# The mean nearest-neighbour distance of TaVO5 (I4mm) as a function of pressure

At which pressure does the mean nearest-neighbour distance of TaVO5 (I4mm) reach 1.78 Å, within 0.01 Å? This is answered here by calculations with PBEsol in Quantum ESPRESSO. For reference, the available settings are 0, 5, 10 and 20 GPa, and no others.

We begin at 0 GPa, which gives 1.80 Å. The current value is too high. From physics, pressure usually brings the atoms closer together, so the search steps to 5 GPa. This gives 1.78 Å. The result meets the target within the tolerance, which ends the search after two runs.